# Selecting from films with (001) faces by target electron affinity

Calculations with PBEsol in GPAW 26.7.0 are run on one candidate at a time to find which of 14 films with (001) faces has an electron affinity of 4.0 eV, within 0.2 eV. The crystal structures had been relaxed beforehand with r2SCAN.

Below is the band gap of each candidate, taken from earlier calculations.

```
candidate    crystal structure                    film  band gap (eV)
AgReO4(001)             I4_1/a                  11.3 Å            1.8
PbO2(001)               rutile                   3.4 Å            1.3
GeO2(001)             P4_12_12                   7.2 Å            2.3
SiO2(001)             P4_12_12                   8.9 Å            4.0
CaSO4(001)                Cmcm                  10.5 Å            5.5
MgO(001)                     –  8 Å, Mg at the surface            3.8
SnS2(001)                Fd-3m                   7.8 Å            1.0
MgZnO2(001)                  –  8 Å, Zn at the surface            1.4
AlN(001)             rock salt                  10.1 Å            3.7
SiGeO4(001)               P2/c                   9.3 Å            3.3
ZnWO4(001)                P2/c                  12.3 Å            2.6
TaNO(001)                 C2/m                  19.2 Å            1.6
NaI(001)             rock salt                  12.8 Å            3.7
AgCl(001)            rock salt                  22.2 Å            0.8
```

Among films with (001) faces, a larger band gap has mostly gone with a smaller electron affinity in earlier results. The choice follows this.

1. The search starts with AgReO4(001), which gives 5.2 eV.
2. Too high, so the search moves to a larger band gap and takes SiGeO4(001), with 3.3 eV. The result is 3.9 eV.

Close enough to 4.0 eV, so this crystal is the one looked for.